Tuning the mean nearest-neighbour distance of CdPbTe2 (R-3m) by strain along [0001] under uniaxial stress

Using VASP with r2SCAN, we search for the strain along [0001] under uniaxial stress giving CdPbTe2 (R-3m) a mean nearest-neighbour distance of 3.1073 Å, within 0.0006 Å. Only the settings -2.4, -1.2, 0, +1.2 and +2.4 % are available for runs.

The first run, at 0 %, gives 3.1119 Å. So far the result is too high. Given that stretching a crystal usually moves its atoms apart, −1.2 % is the natural next step, and it gives 3.1094 Å. Next, a linear estimate: about −2.2 %. The nearest available setting is −2.4 %, and it gives 3.1071 Å. The target of 3.1073 Å is thus met within the tolerance after three runs.

The runs described above are listed below in the order they were made.

| strain (%) | mean nearest-neighbour distance (Å) |
|---|---|
| 0 | 3.1119 |
| −1.2 | 3.1094 |
| −2.4 | 3.1071 |